The goal is the biaxial strain in the (0001) plane at which KNbO3 (R3m) has an effective electron mass of 1.051 mₑ, to within 0.020 mₑ. Each run uses SCAN in VASP 6.6.1. Runs are possible only at -1, 0, +1 and +2 %.

Start at 0 %. This gives 0.812 mₑ.

That is too low. One run does not show which way to go, so we try -1 %. This gives 0.741 mₑ.

That step made the result worse. Going the other way, to +2 %, gives 1.065 mₑ.

This is within the tolerance. The search ends.

Between the runs, interpolation gives about +1.89 % for exactly 1.051 mₑ.

Below is every run so far, listed in order of execution.

```
strain (%)  electron mass (mₑ)
0                        0.812
-1                       0.741
2                        1.065
```